## Search over strain along [11-20] under uniaxial stress for a chosen uniaxial stress of K3SbSe4 (R3c)

This entry records a search over strain along [11-20] under uniaxial stress for K3SbSe4 (R3c). The target is a uniaxial stress of 0.160 GPa, within 0.010 GPa, and each run is a PBEsol calculation in VASP. The available runs cover -1.5, -0.75, +0.75 and +1.5 % and nothing in between.

At +0.75 % the result is 0.093 GPa. At this point the value was too low, and it is known that more stretching needs more tensile stress. Following that, I tried +1.5 %, which gave 0.160 GPa. This result meets the target within the tolerance, and two runs were enough.